Reaching a wanted density in BaCuRuAs2 (I-4m2): a scan of the biaxial strain in the (001) plane

Calculations with r2SCAN in VASP 6.6.1 are used to find the biaxial strain in the (001) plane at which BaCuRuAs2 (I-4m2) has a density of 6.942 g/cm³, to within 0.004 g/cm³. The choice is limited to 0, +0.5, +1 and +1.5 %, because runs were possible only at these settings.

We start at 0 %, which gives 7.023 g/cm³. Up to this point the value was too high. It is known that stretching a crystal usually lowers its density, so the search moved to +0.5 % and obtained 6.995 g/cm³. From a straight line through the last two runs, the target should be reached near +1.45 %. The run at +1.5 %, the nearest available setting, gives 6.939 g/cm³. The difference from the target is within the tolerance, and the search was complete after three runs.